**Which of the crystals with the bcc structure has the wanted elastic constant C44**

The question was which of 13 crystals with the bcc structure reaches an elastic constant C44 of 70 GPa within 3 GPa, and we answered it by calculating one candidate at a time with PET-OMAD-S in UPET.

For each candidate the volume per atom is already known from earlier calculations:

| candidate | volume per atom (Å³) |
|---|---|
| Mo | 15.33 |
| K | 70.58 |
| Nb | 17.54 |
| Mg | 22.40 |
| W | 15.71 |
| Ca | 40.05 |
| Rb | 84.44 |
| Cr | 11.10 |
| Au | 16.98 |
| Bi | 29.88 |
| Sr | 51.06 |
| Li | 20.24 |
| Ag | 16.71 |

Since crystals with the bcc structure with a larger volume per atom have mostly shown a lower elastic constant C44 in earlier results, the candidates are chosen with this in mind. The search began with Mg, with a result of 32 GPa. Since the result is too low, we chose Cr, whose volume per atom is smaller at 11.10 Å³, and obtained 71 GPa. This is within the tolerance, so the crystal sought has been found after two runs.